Adjusting strain along [110] under uniaxial stress to reach a chosen volume per atom in Au2WS4 (P-42m)

Goal: a volume per atom of 24.179 Å³ (tolerance 0.020 Å³) for Au2WS4 (P-42m), by adjusting the strain along [110] under uniaxial stress. Method: PBE+D3(BJ) in VASP 6.6.1. In this setup, runs are possible only at -3, -1.5, 0, +1.5 and +3 %.

The first run, at 0 %, gave 24.011 Å³. At this point the result is too low. I know that stretching a crystal usually gives it more volume, so the next setting to try is +1.5 %. It gave 24.105 Å³. From a straight line through the last two runs I expected the target near +2.7 %. The run at +3 %, the nearest setting, gave 24.191 Å³. The result lies within the tolerance of the target, so no further runs are needed.